The task is to find, among 9 crystals of space group R-3m that contain sulfur, a crystal whose band gap is 0.9 eV within 0.1 eV. I run mBJ in VASP for one candidate after another. Before these calculations, I relaxed the crystal structures with a different method, PBEsol.

The mean atomic mass is known for all candidates. The table below shows it.

| candidate | mean atomic mass (u) |
|---|---|
| KBiS2 | 78.0 |
| RbScS2 | 48.6 |
| Pb4Se3S | 137.2 |
| SrCd4S5 | 69.8 |
| RbBiS2 | 89.6 |
| Sn2SeS | 87.1 |
| YTlS2 | 89.4 |
| Mg6ZnS7 | 31.1 |
| NaBiS2 | 74.0 |

I choose the candidates using a trend from earlier results: among crystals of space group R-3m that contain sulfur, the band gap is mostly smaller where the mean atomic mass is higher.

1. Starting with NaBiS2, I find 2.3 eV.
2. The result is above the target. I therefore choose Pb4Se3S, with a higher mean atomic mass of 137.2 u, and get 0.9 eV.

It matches the target of 0.9 eV within the tolerance, so this is the crystal I was looking for.